## Search over biaxial strain in the (001) plane for the volume per atom of BP (zinc blende)

This search looks for the biaxial strain in the (001) plane at which the volume per atom of BP (zinc blende) comes to 11.780 Å³, to within 0.040 Å³. PBEsol calculations, run in GPAW. The available settings are -2.4, -1.2, 0, +1.2 and +2.4 %, and no others can be run.

The first calculation, at 0 %, returns 11.563 Å³. As stretching a crystal usually gives it more volume, a value that is too low calls for a step toward +1.2 %. That run gives 11.775 Å³. This is within tolerance of the target, so the search ends.